### Finding the share of Sr replaced by Ba at which Sr4CaO5 (I4/m) reaches a chosen band gap

Our question concerns Sr4CaO5 (I4/m): what share of Sr replaced by Ba brings its band gap to 4.9 eV, give or take 0.1 eV? To find out, we run HSE06 calculations in the unnamed code. Only 0, 25, 50, 75 and 100 % are available as settings for the runs, and any answer must be chosen from among them.

Our first run is at 25 %, and it comes out at 4.1 eV. The result falls short of the target. To find out which way to move, we need a second run, at 75 %, and this one gives 3.7 eV.

The last step went the wrong way, so we try 0 %, on the other side, which gives 4.9 eV. The result is within the accepted tolerance, so we can stop.